At which biaxial strain in the (001) plane does the band gap of Mg5ZnO6 (Cmmm) come to 2.91 eV, within 0.01 eV? Calculations with LDA in FLEUR answer this. The structures used here come from an earlier relaxation with PBEsol. Runs are available only at the following settings: -1, -0.5, 0, +0.5 and +1 %.

Starting at 0 %, the calculation gives 2.80 eV.

The value is below the target, and a single run cannot tell the direction. A second run at -1 % gives 2.91 eV. That is within the tolerance, so the search ends here.